**Tuning the volume per atom of TaNb2N3 (Immm) by pressure**

Calculations with PBE in Quantum ESPRESSO 7.5 were used to determine the pressure for which TaNb2N3 (Immm) reaches a volume per atom of 10.609 Å³, within 0.010 Å³. The available runs are restricted to 0, 2, 4 and 6 GPa, and intermediate settings were not computed.

Starting at 0 GPa, we obtain 10.802 Å³. It is known that pressure lowers the volume per atom. As the value so far is too high, the search turned to 4 GPa, where the result was 10.669 Å³. The last two runs, joined by a straight line, suggest roughly 5.8 GPa, and the nearest setting we could use, 6 GPa, yields 10.603 Å³. That is close enough to the target, 10.609 Å³, and the search stops here after three runs.